## Finding the share of Zn replaced by Mg that sets the lattice parameter c of Zn3CdSeS3 (R3m)

We look for the share of Zn replaced by Mg at which Zn3CdSeS3 (R3m) has a lattice parameter c of 9.84 Å. A deviation of up to 0.02 Å is accepted. Each run is an r2SCAN+rVV10 calculation with VASP 6.6.1. Only the settings 0, 33.3, 66.7 and 100 % are available for runs.

Starting point: 33.3 %. This gives 9.72 Å. We are below the target. With one point the direction is unclear, so the next run is at 66.7 %. It yields 9.84 Å. This value is close enough to the target of 9.84 Å. The search took two runs.